For YC2 (I4/mmm), the strain along [001] under uniaxial stress giving a density of 4.606 g/cm³ (within 0.006 g/cm³) is determined by r2SCAN calculations in the unnamed code. Only the settings -3, -2, -1 and 0 % are accessible to the calculations.

At 0 %, the first run yields 4.487 g/cm³. The result so far is too low. The search continues on the side indicated by the fact that stretching a crystal usually lowers its density, with -2 % giving 4.562 g/cm³. A linear estimate from the last two runs gives about -3.2 %. The closest setting available is -3 %, which yields 4.602 g/cm³. The result meets the target of 4.606 g/cm³ within tolerance, so the search stops here, after three runs.

All runs described above, in the order performed:

| strain (%) | density (g/cm³) |
|---|---|
| 0 | 4.487 |
| -2 | 4.562 |
| -3 | 4.602 |